The aim was to find the pressure at which the band gap of YAl2InN4 (Pmmm) reached 1.008 eV, within 0.009 eV. This was determined by calculations with PBEsol in VASP 6.6.1. The available settings were limited to 0, 2.5, 5 and 7.5 GPa, and no runs were made at other values.

Starting at 0 GPa, the calculation returned 0.933 eV. At the outermost setting, the first run had returned a value below the target. The search continued on the one remaining side with 2.5 GPa, which gave 0.984 eV. The change was in the right direction but too small. A run further along, at 5 GPa, gave 1.029 eV. The search ended without a matching setting. Between 2.5 GPa and 5 GPa, which were adjacent, the results bracketed 1.008 eV without either lying within the tolerance. The nearest value, 1.029 eV, belonged to 5 GPa. A straight line through both results crossed 1.008 eV near 3.8 GPa.